EAM calculations in LAMMPS 22 Jul 2025 are used to find the pressure that gives Zr (hcp) a volume per atom of 22.72 Å³. A result within 0.05 Å³ counts as a match. No setting other than 0, 1.5, 3 and 4.5 GPa is open for a run.

First run: 23.40 Å³ at 0 GPa. A value that is too high calls for a change of setting. It is known that pressure lowers the volume per atom. This points to 1.5 GPa. With 1.5 GPa, the value is 23.06 Å³.

The last two points, joined by a straight line, meet the target at about 3.0 GPa. The closest setting on offer is 3 GPa. There the value is 22.74 Å³. This is within the tolerance of the target. The search ends.